# The density of crystals of space group R-3m: selecting a candidate with a desired value

The search covers 13 crystals of space group R-3m, of which one with a density of 6.38 g/cm³, to within 0.20 g/cm³, is required. Each candidate is calculated individually with optB88-vdW in CP2K.

The table below gives the mean atomic mass of every candidate, which is known in advance.

| candidate | mean atomic mass (u) |
|---|---|
| NbGaS4 | 48 |
| TiMo | 72 |
| GaAgO2 | 52 |
| NaHgF2 | 65 |
| B6Sb | 27 |
| Sc3AlN4 | 27 |
| Sc2TeSe | 74 |
| RbLaO2 | 64 |
| LiIn | 61 |
| Ag | 108 |
| Sc2Te2Se | 85 |
| YGaN2 | 47 |
| TiTaC2 | 63 |

For crystals of space group R-3m, earlier results suggest that a higher mean atomic mass usually accompanies a higher density, and the candidates are chosen with this in mind.

The first candidate is B6Sb, for which the density comes out as 4.24 g/cm³.

The result lies below the target. A candidate with a higher mean atomic mass is therefore selected, namely GaAgO2, at 52 u, and its calculation yields 6.92 g/cm³.

The last two results, joined by a straight line, point to a mean atomic mass of about 47 u. This is best matched among the remaining candidates by YGaN2 (47 u), for which the value is 6.30 g/cm³.

The result matches the target of 6.38 g/cm³, so this crystal is the one sought.